# Adjusting strain along [010] under uniaxial stress to reach a target mean nearest-neighbour distance for HfTiGe2O8 (Pmm2)

This section determines the strain along [010] under uniaxial stress for which the mean nearest-neighbour distance of HfTiGe2O8 (Pmm2) is 1.8953 Å within 0.0006 Å. All runs use PBE+D3(BJ) in VASP. Runs are available at 0, +1, +2 and +3 % and at no intermediate or further settings.

The run at 0 % is the first and gives 1.8876 Å.

The result so far is too low. Since stretching a crystal usually moves its atoms apart, the next run used +2 %, which gave 1.8951 Å.

Since this is close enough to 1.8953 Å, the search is complete.